The target is a density of 5.48 g/cm³ (within 0.01 g/cm³) for InAlN2 (P3m1). Calculations with PBEsol in SIESTA 5.4.2 locate the required strain along [0001] under uniaxial stress. The accessible settings are limited to -4.5, -3, -1.5 and 0 %.

At 0 %, the initial calculation yields 5.41 g/cm³.

Physical reasoning sets the next step: stretching a crystal usually lowers its density. As the value is too low, the search continues at -3 % and obtains 5.48 g/cm³. This value is within the tolerance, and the search stops here after two runs.